**Strain along [001] under uniaxial stress and the uniaxial stress of AlIn5P6 (P-4m2)**

This part of the data set records a search for the strain along [001] under uniaxial stress that brings the uniaxial stress of AlIn5P6 (P-4m2) to 1.2 GPa, to within 0.2 GPa, using calculations with PBE in VASP 6.6.1. Calculations in this data set can be run only at -2.4, -1.2, +1.2 and +2.4 %, and no intermediate settings are available.

At −1.2 %, the starting point, the calculation yields −0.7 GPa. The result up to here was too low. Given that more stretching needs more tensile stress, the appropriate next setting was +2.4 %, and it gave 1.5 GPa. The target now lies between the results at −1.2 % and +2.4 %, so the next run is at +1.2 %, between the two, and gives 0.7 GPa. Although the target of 1.2 GPa lies between the results of +1.2 % and +2.4 %, which are neighbours among the available settings, neither result is within the tolerance, so no setting was found. Of the two, +2.4 % is closer, at 1.5 GPa, and a straight line through both results reaches the target near +1.9 %.